For InSb (wurtzite), the mean nearest-neighbour distance depends on the strain along [1-100] under uniaxial stress. This search finds the strain along [1-100] under uniaxial stress that gives a mean nearest-neighbour distance of 2.887 Å, within 0.001 Å. The calculations are done with PBE in SIESTA. Only the settings -0.8, 0, +0.8 and +1.6 % are available for runs.

Run one uses 0 %. It yields 2.882 Å.

The current value is too low. It is known that stretching a crystal usually moves its atoms apart. The search therefore moves to +1.6 %, which gives 2.887 Å. The result matches the target of 2.887 Å within the tolerance. No further runs are needed.